Which biaxial strain in its plane brings the film height of Al5InTe3Se3 (single layer) to 5.280 Å, give or take 0.009 Å? Runs with PBEsol in VASP settle it. The available runs cover 0, +1, +2 and +4 % and nothing in between.

At +4 %, the first calculation yields 5.100 Å.

The search began at one boundary of the settings, where the value proved too low. Moving to the only side left, it tries +2 % and finds 5.183 Å.

A linear estimate from the last two results points to about -0.3 %. We run the nearest available setting, 0 %, and get 5.277 Å.

That meets the target: at 0 %, the value is 5.277 Å, after three runs in all.